This section determines the biaxial strain in the (001) plane at which AlGa3Bi2As2 (Pm) has a volume per atom of 26.819 Å³, to within 0.080 Å³, using PET-MAD-S 1.6 calculations in UPET. I could run the calculations only at the following settings: -2, -1, 0, +1 and +2 %.

My first calculation was made at 0 % and gave 27.275 Å³.

It is known that stretching a crystal usually gives it more volume. Because the current value was too high, this pointed to −1 % as the next setting, and the run there gave 26.847 Å³.

The result meets the target of 26.819 Å³ within the tolerance, which ended the search after two runs.